For Mg4As2O9 (P-3c1), we look for the biaxial strain in the (0001) plane at which the minimum direct gap comes to 3.28 eV, allowing a deviation of 0.02 eV. Each run uses PBE in the unnamed plane-wave code. Calculations are available only at the following settings: -3.6, -2.4, -1.2 and 0 %.

The first run, at −3.6 %, gives 3.47 eV. Here the first result is too high, and it came from an extreme setting. That leaves settings on one side only. Taking −2.4 % next, we obtain 3.39 eV. The linear estimate from the last two runs is about −0.7 %. Taking the nearest setting, −1.2 %, we find 3.29 eV. Since this result is within the tolerance of the target, no further run is needed.